Among 9 crystals that contain selenium, I looked for one with a band gap of 1.8 eV within 0.1 eV, calculating the band gap with HSE06@PBE in GPAW for one candidate at a time. The crystal structures were relaxed beforehand with PBEsol.

The following table lists the mean atomic mass, already known for every candidate.

```
candidate         mean atomic mass (u)
Na2YSe2F (Cmmm)                     52
MgZn2SeS2 (Imm2)                    50
Al4TeSeS2 (Pm)                      47
ZrHf3Se8 (Pmm2)                    105
Zn3Cd4Te6Se (Cm)                   106
Mg3Cd3Te5Se (Cm)                    94
CaSeO4 (P6_222)                     31
ZnPbSeS (P3m1)                      96
Zn3HgSe4 (Pm)                       89
```

Within crystals that contain selenium, earlier calculations show that the band gap mostly moves against the mean atomic mass, such that a higher mean atomic mass means a smaller band gap. The search followed this trend.

1. I began with MgZn2SeS2 and found a band gap of 3.2 eV.
2. Since the result is above the target, the next candidate was Mg3Cd3Te5Se, with a higher mean atomic mass of 94 u. This gave 2.2 eV.
3. The result lies above the target, which calls for a higher mean atomic mass. I took ZrHf3Se8, at 105 u, and its calculation gave 1.0 eV.
4. A linear estimate from the last two results places the target near a mean atomic mass of 98 u. The nearest remaining candidate is ZnPbSeS, with 96 u, which gave 1.3 eV.

The search did not yield a crystal with the target value of 1.8 eV. From the trend in my results and the rule I followed, the mean atomic mass of such a crystal should lie between 94 u and 96 u, but no candidate that I have not yet computed falls there. The closest was Mg3Cd3Te5Se, with 2.2 eV.